Target: a density of 5.08 g/cm³ for SiGeSb2O (Cc), within 0.02 g/cm³. Variable: strain along [001] under uniaxial stress. Method: PBEsol in VASP. The available settings are restricted to -2, -1, 0, +1 and +2 %.

Starting point: 0 %, with a result of 5.04 g/cm³.

With the result too low, the search turns to the side indicated by physics: stretching a crystal usually lowers its density. Accordingly, -1 % is run next and returns 5.16 g/cm³.

No available setting meets the target. The neighbouring settings -1 % and 0 % give results on either side of 5.08 g/cm³, both outside the tolerance. Closest is 0 %, with 5.04 g/cm³. Linear interpolation between the two places the target at about -0.3 %.